## Screening crystals of space group Fm-3m for a target minimum direct gap

The search covers 16 crystals of space group Fm-3m. The target is a minimum direct gap of 8.28 eV with a tolerance of 0.30 eV, and each candidate is calculated singly with r2SCAN in GPAW 26.7.0.

The following table gives the known mean atomic mass of each candidate.

```
candidate	mean atomic mass (u)
Ag2SnBr6	90.4
Cs2PtBr6	104.5
K2SnI6	106.5
RbK2BiF6	48.7
Cs2ZrCl6	63.3
K3PCl6	36.1
Rb2TeCl6	56.8
Li3Bi	57.4
Na2PtI6	111.4
Cs2NaYBr6	85.7
Na2PtH6	27.5
LuAl2BiO6	53.4
Cs2GeF6	50.3
Ba2ZnWO6	62.0
K2NaAlF6	24.2
SrCaTi2O6	31.9
```

Among crystals of space group Fm-3m, a higher mean atomic mass mostly goes with a smaller value of the minimum direct gap, according to earlier results. The search uses this relation.

For the first candidate, K2SnI6, the minimum direct gap is 0.29 eV.

This result is too low. A crystal with a lower mean atomic mass is taken next. This is Na2PtH6, with a mean atomic mass of 27.5 u, and it gives 4.73 eV.

The target lies above this value. The next crystal should have a lower mean atomic mass, and K2NaAlF6, at 24.2 u, is chosen. Its result is 8.23 eV.

This crystal meets the target of 8.28 eV within the tolerance. Three runs were needed in total.